# How the biaxial strain in the (001) plane can bring Ga (Cmce) to a wanted density

This part of the report searches for the biaxial strain in the (001) plane that gives Ga (Cmce) a density of 6.360 g/cm³, within 0.010 g/cm³, based on calculations with PET-OMAD-S in UPET. Only the settings -4.5, -3, -1.5 and 0 % were available for the runs.

The search begins at 0 %, where the result is 6.069 g/cm³. Physics gives a clear hint here: stretching a crystal usually lowers its density. With the value too low, the next setting to try was -3 %, and it produced 6.277 g/cm³.

The last two runs give a straight line that meets the target at roughly -4.2 %, and the run at the closest available setting, -4.5 %, gives 6.362 g/cm³. That is within the tolerance, so this run concluded the search.

Every run described in this section appears in the table below, ordered from first to last.

```
strain (%)	density (g/cm³)
0	6.069
-3	6.277
-4.5	6.362
```